### Crystals of space group R3m: screening by maximum zone-centre phonon frequency without LO shift

The aim is a maximum zone-centre phonon frequency without LO shift of 652.39 cm⁻¹, within 20.00 cm⁻¹, among 11 crystals of space group R3m. Each candidate gets its own PET-MAD-S 1.6 calculation in UPET 0.3.1. From earlier runs, the bulk modulus of each candidate is as follows.

| candidate | bulk modulus (GPa) |
|---|---|
| BaHfBiAs | 55.54 |
| Cd3HgTe3Se | 39.96 |
| In2TeC | 56.14 |
| TaSi4C5 | 206.03 |
| Al2InBSb4 | 52.87 |
| Al4In4Sb3AsP4 | 58.88 |
| GePb5C4 | 67.54 |
| Al5Sb2As2P | 61.35 |
| Hf2Nb2C3N | 249.11 |
| In2AsP | 60.17 |
| HfVCN | 253.28 |

Guiding the choice: in earlier results for crystals of space group R3m, those with a higher bulk modulus mostly had a higher maximum zone-centre phonon frequency without LO shift. Starting with HfVCN, the result is 704.19 cm⁻¹. The result lies above the target, so the search moves to a lower bulk modulus. Hf2Nb2C3N, at 249.11 GPa, gives 663.14 cm⁻¹. This is the crystal we were looking for, so the search stops here.